The task is to identify which of 16 crystals that contain strontium has a band gap of 1.8 eV within 0.2 eV. Candidates are calculated one after another with HSE06@PBE, using GPAW. The crystal structures were relaxed beforehand with PBE+D3(BJ). The following table gives the known mean atomic mass of each candidate.

| candidate | structure | mean atomic mass (u) |
|---|---|---|
| SrHI | P4/nmm | 71.8 |
| SrSbSe3 | R-3 | 89.3 |
| SrPbI2Br2 | C2/m | 118.1 |
| SrH4O3 | Pmc2_1 | 17.5 |
| Na4SrS2F2 | P4/mmm | 31.3 |
| SrHBr | P4/nmm | 56.2 |
| SrPbF4 | P4/nmm | 61.8 |
| SrHgPBr | Pmm2 | 99.8 |
| SrPbAsBr | Pmm2 | 112.4 |
| SrPbPI | Pmm2 | 113.2 |
| SrHCl | P4/nmm | 41.4 |
| Na4SrSe2F2 | P4/mmm | 41.7 |
| SrBiS2F | P4/nmm | 75.9 |
| SrZrI2O2 | P4mm | 77.4 |
| Na4SrTe2F2 | P4/mmm | 52.5 |
| SrPbAsI | Pmm2 | 124.2 |

The choice of the next candidate was guided by earlier results for crystals that contain strontium, according to which the band gap mostly falls as the mean atomic mass rises.

For SrHCl, the first candidate, the band gap is calculated to be 5.1 eV. With the result above the target, SrHgPBr is selected next for its higher mean atomic mass of 99.8 u. This yields 0.9 eV. Assuming a linear relation between the last two points, the target corresponds to a mean atomic mass of roughly 87.3 u. Among the candidates left, SrSbSe3 is closest at 89.3 u, and it yields 1.9 eV. This is within the tolerance of the target, 1.8 eV, and this crystal is therefore identified as the one sought. The search ended after three runs.